Among 10 crystals that contain tin, we looked for a formation energy of -0.40 eV/atom, within 0.02 eV/atom. The formation energy was computed with r2SCAN+D3(BJ) in VASP 6.6.1 for one candidate at a time. For each candidate, the volume per atom is known from earlier calculations, as shown in the following table.

```
candidate    structure  volume per atom (Å³)
SnS2             I-42d                27.090
SnSbBr            P3m1                32.302
TaW2SnS8          P3m1                19.349
Sn4Te3Se3S2       P3m1                27.625
GeSnS4            P3m1                21.323
Ta2SnSe4S2        P3m1                23.022
Sn2SeS3         P2_1/m                23.923
W2MoSnS8          P3m1                18.968
SnSeS               Pc                29.457
MgZnSn2O4         P4mm                14.329
```

For crystals that contain tin, earlier results show that the formation energy is mostly higher where the volume per atom is larger. The search made use of this. We began with Sn2SeS3, which gives -0.54 eV/atom. To raise the result, we chose SnS2, whose volume per atom is larger (27.090 Å³). This gives -0.48 eV/atom. A straight line through the last two results puts the target at a volume per atom of about 31.313 Å³. Of the remaining candidates, SnSbBr comes nearest (32.302 Å³). It gives -0.21 eV/atom. A linear estimate places the target near a volume per atom of 28.634 Å³. The closest remaining candidate is SnSeS, with 29.457 Å³, which gives -0.41 eV/atom. It is therefore the crystal we were looking for. The search took four runs.